The search covers 10 crystals that contain copper. The goal is a mean nearest-neighbour distance of 1.3869 Å, within 0.0400 Å. Each candidate is calculated in turn with r2SCAN in VASP 6.6.1.

For all candidates the mean atomic mass is known in advance.

| candidate | structure | mean atomic mass (u) |
|---|---|---|
| LaCuO3 | R-3c | 50.1 |
| In5Ni4Cu | P4/m | 87.2 |
| NaCaYCu2S4 | P-42m | 45.3 |
| Nb2CuRu | P4/mmm | 87.6 |
| MgCuSb | P6_3/mmc | 69.9 |
| CuSi2SnO6 | C2/c | 33.4 |
| ScCu3Se3 | R-3 | 67.5 |
| CuCN | P6mm | 29.9 |
| Cu3AuSn4 | Pmma | 107.8 |
| NbCu3S4 | P-43m | 51.5 |

Among crystals that contain copper, those with a higher mean atomic mass mostly have a larger mean nearest-neighbour distance. Earlier results show this. The search uses it.

The search starts with LaCuO3. The result is 2.0530 Å. Since this exceeds the target, the search moves to a lower mean atomic mass. CuCN has 29.9 u and gives 1.3777 Å. This is the crystal that was sought. The search ends.